Which of the films that contain oxygen has the wanted electron affinity: work so far

We are looking for a crystal among 12 films that contain oxygen whose electron affinity is 1.02 eV, to within 0.20 eV. Each candidate is calculated with PBEsol in VASP, one after the other. For each candidate, the mean nearest-neighbour distance is known from previous calculations, as listed below.

| candidate | crystal structure | film | mean nearest-neighbour distance (Å) |
|---|---|---|---|
| HfTiO4(100) | C2 | 7.3 Å | 1.874 |
| ScInO3(001) | C2/m | 6.6 Å | 2.094 |
| YTaO4(100) | P2_1 | 5.1 Å | 1.969 |
| AlInO3(11-20) | R3m | 6.5 Å | 1.878 |
| IrSnO4(110) | I4_1md | 9.3 Å | 1.972 |
| Ti2O3(100) | Pnma | 3.9 Å | 1.948 |
| VSnO4(100) | Cmmm | 6.5 Å | 1.881 |
| NiP2O6(11-20) | P-31m | 6.7 Å | 1.662 |
| HfMoN2O2(110) | C2/m | 7.5 Å | 1.851 |
| RbO(100) | Immm | 8.3 Å | 2.105 |
| ZnSnO3(0001) | R-3 | 14.0 Å | 1.996 |
| LuYO3(11-20) | P3m1 | 5.4 Å | 2.104 |

Within films that contain oxygen, earlier results link a larger mean nearest-neighbour distance to a smaller electron affinity in most cases. This relation shapes the choice of candidates. A first run for VSnO4(100) yields 6.15 eV. The target lies lower, so we went to a crystal with a larger mean nearest-neighbour distance: RbO(100), at 2.105 Å, which gives 0.93 eV. This crystal is the one we were looking for, so the search stops here.